The goal is a minimum direct gap of 3.849 eV for ZrO2 (P4_2/nmc), give or take 0.010 eV. The question is what strain along [110] under uniaxial stress gets there. We use PBEsol calculations in Quantum ESPRESSO to find out. Runs were possible at a fixed set of settings only. These were 0, +1, +2 and +3 %.

At +1 %, the calculation gives 4.045 eV. That is too high. One run does not show which way to go, so we try +2 %. It gives 3.951 eV. A linear estimate from the last two results points to about +3.1 %. We run the closest setting, +3 %, and get 3.851 eV. This is close enough to the target of 3.849 eV. The search stops after three runs.